This part of the data set asks at which biaxial strain in the (001) plane the mean nearest-neighbour distance of Ga3InSbN3 (Cm) reaches 2.0388 Å, within 0.0008 Å. The answer comes from calculations with AM05 in SIESTA 5.4.2. Calculations exist at -2.4, -1.2, 0, +1.2 and +2.4 %. Settings in between were not run.

A first run is made at 0 %. It gives 2.0317 Å. At this point the value is too low. The search continues on the side given by the fact that stretching a crystal usually moves its atoms apart, which leads to +1.2 % and a result of 2.0352 Å. From a straight line through the last two points, the target lies at about +2.4 %. The run at +2.4 %, which is closest to that, gives 2.0389 Å. Since this falls within the tolerance, the search is complete.